We want to find the biaxial strain in the (0001) plane that brings the in-plane stress of VSiC2 (P3m1) to -3.62 GPa, with a tolerance of 0.60 GPa, using PBEsol calculations in VASP. Runs are available only at -1.6, -0.8, +0.8 and +1.6 %, and no intermediate settings may be used.

A first calculation at -1.6 % yields -6.93 GPa.

So far the value is too low. Since more stretching needs more tensile stress, the next setting should lie on the side that corrects this, and we therefore try +0.8 %, which gives 3.13 GPa.

From a linear estimate through the last two runs, the target should lie near -0.81 %. The closest setting on offer is -0.8 %, which gives -3.35 GPa.

This falls within the tolerance, and with it the search ends after three runs in all.